Among 14 crystals of space group P3m1, one is sought whose Young's modulus equals 266 GPa to within 10 GPa. Candidates are calculated one by one with PBEsol in GPAW 26.7.0.

Earlier calculations give the volume per atom for every candidate. The values are as follows.

```
candidate,volume per atom (Å³)
ZnCd2Te3,31.787
Mg2CdTe2Se,31.011
GeSnSeS,23.789
In3AsP2,26.161
NbWSiC,12.983
CuAgI2,29.944
Cd3Hg3Se5S,27.963
Sn2PbTe2Se,29.997
HfWC,13.816
YAlO3,11.812
ZnCdTe2,30.747
ZnHgS2,22.227
WSiC2,11.545
Mg2HgTe2Se,31.236
```

In earlier results for crystals of space group P3m1, the volume per atom and the Young's modulus mostly move in opposite directions: a larger volume per atom comes with a lower Young's modulus. The search uses this.

Starting with ZnCdTe2, the result is 47 GPa. A value below the target calls for a smaller volume per atom. The choice is NbWSiC, whose volume per atom is 12.983 Å³, and its result is 264 GPa. This crystal fulfils the condition. The search ends after two runs.